We want the biaxial strain in the (001) plane at which Ti3N2O3 (Cmc2_1) has a volume per atom of 11.78 Å³, give or take 0.02 Å³. The runs below use PBE in VASP. The settings available are 0, +0.8, +1.6 and +2.4 %. No other values can be run.

At +1.6 % the result is 11.97 Å³. At this point the result is too high. The physics helps here: stretching a crystal usually gives it more volume. So 0 % is the sensible next step, and it returns 11.73 Å³. The results at 0 % and +1.6 % fall on either side of the target. A run at +0.8 %, between the two, gives 11.85 Å³. Neither 0 % nor +0.8 % is within the tolerance, although the target of 11.78 Å³ sits between their results and no setting lies between them. The closest result belongs to 0 %: 11.73 Å³. A linear estimate places the target at about +0.33 %.